Finding the share of I replaced by F that gives RbI (rock salt) a target shear modulus

Which share of I replaced by F brings the shear modulus of RbI (rock salt) to 15 GPa, within 1 GPa? The answer is sought with PET-OMAD-S in UPET. Calculations are available only at the following settings: 0, 25, 75 and 100 %.

The first run, at 25 %, gives 6 GPa. The value is below the target, but the direction is not yet known, so we try 0 %. This gives 5 GPa. The result moved the wrong way, so the next run is at 75 %, on the other side. It yields 10 GPa. Continuing in the same direction, the run at 100 % yields 15 GPa. That falls within the tolerance, which ends the search. It took four runs in total.

The table below lists every run described above, in the order in which it was made.

```
share replaced (%)  shear modulus (GPa)
25                                    6
0                                     5
75                                   10
100                                  15
```